## Share of Cu replaced by Ag as a means of setting the maximum zone-centre vibration frequency of GaCu6Sn (P-6m2)

For GaCu6Sn (P-6m2), we seek the share of Cu replaced by Ag that brings the maximum zone-centre vibration frequency to 222 cm⁻¹, allowing a deviation of 4 cm⁻¹. The values come from UPET 0.3.1 calculations with PET-OMat-S. Calculations are available at 0, 33.3, 83.3 and 100 % and at no other settings.

A first calculation is made at 83.3 % and returns 159 cm⁻¹.

Because one result cannot indicate the direction, and this one lies below the target, a second point at 0 % is calculated. It comes out at 223 cm⁻¹.

The target of 222 cm⁻¹ is thereby met within the tolerance, after two runs in all.

Exactly 222 cm⁻¹ would, by interpolation, correspond to roughly 1.3 %.